### InAg3Au (R3m): dependence of the mean nearest-neighbour distance on biaxial strain in the (0001) plane

Target: a mean nearest-neighbour distance of 2.868 Å (tolerance 0.002 Å) for InAg3Au (R3m), adjusted through the biaxial strain in the (0001) plane. Method: PET-OMAD-S, UPET. Within this data set, the setting takes the values -3, -1.5, 0, +1.5 and +3 % only.

At -3 %, the first calculation yields 2.873 Å. A value that is too high at the very end of the range leaves only the settings on one side to be tried, and the search accordingly moved to 0 %, where the result was 2.863 Å. A linear estimate based on the last two runs gives about -1.5 %. Of the available settings, -1.5 % is closest. It yields 2.869 Å. With this result inside the tolerance, the search is complete. It required three runs.